Search for a chosen elastic constant C11 among crystals of three elements

An elastic constant C11 of 117.88 GPa, within 20.00 GPa, is sought among 15 crystals of three elements. Candidates are calculated one after another with SevenNet-0 in SevenNet 0.13.0. For each candidate, the mean nearest-neighbour distance was calculated earlier. These values appear below.

```
candidate	mean nearest-neighbour distance (Å)
Zr3Hf4Al (P-6m2)	3.0992
Y3GaO6 (R3)	2.1190
TaVC2 (P4/mmm)	2.1334
Mg4Zn3O7 (R-3m)	2.1399
TiCu2Ag (F-43m)	2.6702
ThCu2H2 (P6/mmm)	2.1051
In4NiAg (I422)	2.8489
Zr3Si3N8 (R-3m)	1.9740
KInPd (half-Heusler)	3.0104
InCoNi (P3m1)	2.5596
CaTi2Sn2 (P4/nmm)	2.9278
GeSn4C3 (P-43m)	2.2708
Na2PtC2 (P-3m1)	1.9823
YAlN2 (P4/mmm)	2.2992
WMoO6 (P4/mmm)	1.9251
```

Among crystals of three elements, a larger mean nearest-neighbour distance mostly goes with a lower elastic constant C11, according to earlier results. The search made use of this. The search begins with InCoNi, which gives 200.73 GPa. This lies above the target. A larger mean nearest-neighbour distance is needed. In4NiAg has 2.8489 Å and gives 65.10 GPa. A straight line through the last two results puts the target at a mean nearest-neighbour distance of about 2.7363 Å. Of the remaining candidates, TiCu2Ag comes nearest, with 2.6702 Å. It gives 104.25 GPa. This crystal is therefore the one sought.